Finding the strain along [100] under uniaxial stress that gives ThFe2Si2 (I4/mmm) a chosen maximum zone-centre phonon frequency without LO shift

We want the maximum zone-centre phonon frequency without LO shift of ThFe2Si2 (I4/mmm) to come to 439.47 cm⁻¹, give or take 0.60 cm⁻¹, by changing the strain along [100] under uniaxial stress. Each run is a calculation with PBEsol in the unnamed code. Only the following settings are available for runs: -3.6, -2.4, -1.2 and 0 %.

The first run, at 0 %, gives 427.03 cm⁻¹. An initial calculation at the limit of the range gave a value below the target. Only settings in one direction are therefore left, and −2.4 % follows with 436.79 cm⁻¹. From a straight line through the last two points we estimate −3.1 %. The closest setting available is −3.6 %, giving 439.87 cm⁻¹. Since this is within the tolerance, the search is finished after three runs.